**Adjusting strain along [001] under uniaxial stress to set the band gap of TiO2 (Pbcn)**

Objective: find the strain along [001] under uniaxial stress at which the band gap of TiO2 (Pbcn) reaches 2.560 eV within 0.005 eV. Each run is an LDA calculation in VASP. Runs are available only at the following settings: -1, -0.5, 0, +0.5 and +1 %.

The first run is made at 0 % and gives 2.620 eV. Since the value exceeds the target and a single point gives no slope, a run at +1 % follows. Result: 2.563 eV. The result agrees with the target of 2.560 eV within the tolerance. The search is complete after two runs.